Using VASP with rev-vdW-DF2, the workflow calculates the effective electron mass of 12 crystals that contain boron one by one until it finds a value of 0.33 mₑ, within 0.03 mₑ. As a starting point, the workflow draws on earlier calculations of the minimum direct gap, listed here for every candidate.

\begin{tabular}{lr}
\hline
candidate & minimum direct gap (eV) \\
\hline
AlB7As8 (Pmm2) & 0.5 \\
YGa2BN4 (P3m1) & 1.6 \\
AlB5P2N4 (P3m1) & 1.0 \\
B4AsN3 (P-6m2) & 0.3 \\
AlBAsN (Amm2) & 2.2 \\
Y2GaBN4 (Pmm2) & 0.4 \\
BAs (P-6m2) & 0.7 \\
In2B3N5 (Fmm2) & 2.5 \\
InB2N3 (P6\_3/mcm) & 2.3 \\
InBN2 (Pmmn) & 0.6 \\
Al4B4AsN7 (Pmm2) & 1.3 \\
Al3B3PN5 (Cm) & 1.7 \\
\hline
\end{tabular}

In earlier results for crystals that contain boron, crystals whose minimum direct gap is larger mostly have an effective electron mass that is larger, which serves as a guide for the selection. The first calculation, for AlB5P2N4, yields 0.85 mₑ. This is too high, so the next candidate should have a smaller minimum direct gap. The choice is B4AsN3, whose minimum direct gap is 0.3 eV, and it gives 0.07 mₑ. A straight line through the last two results puts the target at a minimum direct gap of about 0.5 eV. Of the remaining candidates, AlB7As8 comes closest with 0.5 eV, and it gives 0.32 mₑ. This crystal is therefore the one the search was looking for, and the search ends after three runs.